For Pt3Sn (Cu3Au type), we look for the pressure that gives a mean nearest-neighbour distance of 2.873 Å within 0.001 Å. Each run is a calculation with PBE in CP2K. Runs are available at 0, 2, 4 and 6 GPa and at no other settings.

At 0 GPa, the calculation yields 2.882 Å.

The value obtained so far is too high. Since pressure usually brings the atoms closer together, the next run uses 2 GPa, which gives 2.873 Å. The result falls within the tolerance, and the search stops after two runs.